## How the biaxial strain in the (110) plane changes the band gap of Ti2SnPbO6 (P4mm)

Our task concerns Ti2SnPbO6 (P4mm). We look for the biaxial strain in the (110) plane at which its band gap is 1.101 eV, within 0.005 eV. The calculations use r2SCAN and run in VASP 6.6.1. Keep in mind that only a few settings are available. They are -1.5, -0.75, 0, +0.75 and +1.5 %.

At 0 %, the first calculation yields 1.143 eV. The result is above the target. We do not yet know the direction to move. We try +0.75 % and get 1.171 eV. That step took us away from the target. We turn around and try −0.75 %. We get 1.123 eV. Let us use a straight line through the last two results. It suggests about −1.44 %. The closest setting we can run is −1.5 %. The result there is 1.101 eV. The result is close enough to the target of 1.101 eV. We can stop the search now.